## Search among crystals that contain zinc for a given effective electron mass

Using PBE in GPAW, candidates from 10 crystals that contain zinc are calculated one after another to find an effective electron mass of 0.264 mₑ, within 0.030 mₑ.

Each candidate's band gap, known from earlier calculations, appears in the following table.

| candidate | structure | band gap (eV) |
|---|---|---|
| K4ZnBiAs | R3m | 0.523 |
| MgZnIn4O8 | F-43m | 1.520 |
| ZnCdF4 | I4_1/a | 3.318 |
| Zn6BeCdS8 | P-42m | 2.080 |
| ZnH2SeO5 | C2/c | 2.757 |
| Zn2Cd2HgSe3S2 | Cm | 0.457 |
| MgZn5Cd2Se8 | P3m1 | 0.879 |
| Zn3Te2Se | P6_3mc | 0.564 |
| LiZnF3 | Pnma | 4.000 |
| Zn5SnSe3S3 | P3m1 | 0.545 |

For crystals that contain zinc, earlier results point to a link: a larger band gap usually comes with a larger effective electron mass. The search uses this as a guide.

The first candidate is Zn5SnSe3S3, with an effective electron mass of 0.843 mₑ.

Since the result is above the target, the next candidate has a smaller band gap. The choice is Zn2Cd2HgSe3S2 (0.457 eV), which gives 0.065 mₑ.

The value lies below the target, so the search turns to a larger band gap and takes K4ZnBiAs, at 0.523 eV. This gives 0.201 mₑ.

No remaining candidate has a band gap between 0.523 eV and 0.545 eV, which is where the results so far and the guiding rule put the wanted crystal. The search therefore ends without finding it. The nearest value was 0.201 mₑ, obtained for K4ZnBiAs.